At which share of Ag replaced by K does the transverse speed of sound of AgCl (rock salt) come to 1.50 km/s, within 0.05 km/s? This question is addressed by PBEsol calculations performed with VASP 6.6.1. The search is restricted to the discrete settings 0, 25, 50, 75 and 100 %.

An initial run at 50 % yields 1.76 km/s.

This exceeds the target, and a single run does not indicate the direction of change, so a second run is performed at 25 %, giving 1.50 km/s.

As this matches 1.50 km/s within the tolerance, the procedure is complete after two runs.